# Target band gap in crystals of three elements: a candidate search

The question is which of 11 crystals of three elements has a band gap of 10.178 eV, within 0.200 eV. The band gap is calculated for one candidate at a time with PBE0@PBE in GPAW. Structural relaxation was done separately with r2SCAN, and the relaxed structures were used as input.

Values of mean atomic mass are known in advance for all candidates and are shown below.

\begin{tabular}{lr}
\hline
candidate & mean atomic mass (u) \\
\hline
CaAs2C (R-3m) & 50.5 \\
KHF2 (I4/mcm) & 19.5 \\
GaPO4 (Pnma) & 27.4 \\
Mg3Hf2O7 (Cmc2\_1) & 45.2 \\
KMgAs (P4/nmm) & 46.1 \\
Na3YCl6 (P2\_1/c) & 37.1 \\
CdPb3Se4 (C2/m) & 131.2 \\
Mg4TeS3 (Pm) & 40.1 \\
BPS4 (I-4) & 28.3 \\
WMoO6 (Cmmm) & 47.0 \\
GaAlP2 (P-4m2) & 39.7 \\
\hline
\end{tabular}

Previous results on crystals of three elements were used as a guide. For these, a higher mean atomic mass has mostly been accompanied by a smaller band gap.

A first calculation for Mg4TeS3 yields 3.596 eV.

As the result is below the target, GaPO4 was chosen next for its lower mean atomic mass (27.4 u). This gives 6.538 eV.

This is too low, so a crystal with a lower mean atomic mass is taken next: KHF2, with a mean atomic mass of 19.5 u. It gives 10.246 eV.

This crystal meets the tolerance and is the one that was looked for.